There are 8 crystals that contain silicon to choose from, and the goal is a longitudinal speed of sound of 7.441 km/s within 0.200 km/s. Candidates are calculated in turn with PBE in the unnamed plane-wave code.

The mean atomic mass is already known for every candidate and is listed below.

\begin{tabular}{lr}
\hline
candidate & mean atomic mass (u) \\
\hline
Si3SnO8 (Immm) & 27.58 \\
SiC (rock salt) & 20.05 \\
W2SiC (P4/mmm) & 101.94 \\
Mg6Si2B (P-62m) & 23.65 \\
BaCa4Si3 (P4/mmm) & 47.74 \\
Pd2SiGe (P4/mmm) & 78.39 \\
BaSc4Si3 (P4/mmm) & 50.18 \\
Y5Si3Ge (P6\_3/mcm) & 66.82 \\
\hline
\end{tabular}

Earlier results for crystals that contain silicon show that those with a higher mean atomic mass mostly have a lower longitudinal speed of sound. That guides the choice of the next candidate.

First up is Pd2SiGe. Its longitudinal speed of sound comes out at 4.403 km/s. The result is below the target, so I moved to a crystal with a lower mean atomic mass, namely BaSc4Si3 at 50.18 u. It gives 5.589 km/s. That is too low, so the next pick has a lower mean atomic mass: Mg6Si2B, with 23.65 u. It gives 7.319 km/s. That matches the target within the tolerance, so the search stops with this crystal.